**Screening crystals of space group P6/mmm by Debye temperature**

Calculations with PBEsol in the unnamed code search 11 crystals of space group P6/mmm for a Debye temperature of 313 K, within 10 K, one candidate at a time. Previous calculations fix the mean nearest-neighbour distance of every candidate. The table below gathers these results.

\begin{tabular}{lr}
\hline
candidate & mean nearest-neighbour distance (Å) \\
\hline
WO3 & 1.9010 \\
ThSi2 & 2.6197 \\
LaCu2 & 2.6776 \\
GaIr3Ge2 & 2.5487 \\
Mn3Ge2Sn & 2.4933 \\
GaRh3Ge2 & 2.5233 \\
SrGa2Ir3 & 2.6435 \\
Nb4Cu3 & 2.5463 \\
GaCo3Ge2 & 2.3903 \\
ThV2H2 & 2.0972 \\
TaB2 & 1.9953 \\
\hline
\end{tabular}

The choice follows a trend from earlier results for crystals of space group P6/mmm: those with a larger mean nearest-neighbour distance mostly have a lower Debye temperature.

The search starts with GaRh3Ge2, whose Debye temperature comes out at 399 K.

That is too high, so the next candidate has a larger mean nearest-neighbour distance: LaCu2, at 2.6776 Å. It gives 204 K.

The linear estimate from the two latest results points to a mean nearest-neighbour distance near 2.5914 Å. The closest remaining candidate is ThSi2, at 2.6197 Å, which yields 314 K.

This meets the target of 313 K, so this crystal is the one sought.